Let's find which of 8 crystals of space group I4/mmm that contain carbon reaches a phonon-limited resistivity at 300 K of 19.8 μΩ cm, within 0.2 μΩ cm. The phonon-limited resistivity at 300 K of each candidate comes from PBEsol in the unnamed plane-wave code, one at a time. Earlier calculations give us the Drude plasma energy for each candidate. They are collected here:

| candidate | Drude plasma energy (eV) |
|---|---|
| Ti2VC3 | 4.5 |
| Hf3C2N | 5.7 |
| ZrTa2C3 | 6.7 |
| Ti3C2N | 5.2 |
| HfTi2C3 | 2.9 |
| Hf2TiC3 | 3.2 |
| Zr3C2N | 5.3 |
| LaRh2B2C | 4.4 |

Earlier results for crystals of space group I4/mmm that contain carbon show that those with a higher Drude plasma energy mostly have a lower phonon-limited resistivity at 300 K. That gives us a way to choose the next candidate. We start with ZrTa2C3, and its phonon-limited resistivity at 300 K comes out at 19.0 μΩ cm. The result is below the target, so we pick a crystal with a lower Drude plasma energy, namely Hf3C2N at 5.7 eV, and get 12.2 μΩ cm. Against what the rule of thumb suggests, Hf3C2N takes us further from the target, which shows the Drude plasma energy isn't the whole story. Since that's too low, we look for a lower Drude plasma energy. For LaRh2B2C the Drude plasma energy is 4.4 eV, and the result is 17.0 μΩ cm. A linear estimate from the last two results points to a Drude plasma energy of roughly 3.6 eV. So we take Hf2TiC3, whose Drude plasma energy is 3.2 eV, and get 19.7 μΩ cm. That is within the tolerance, so this crystal is the one we were looking for, found after four runs.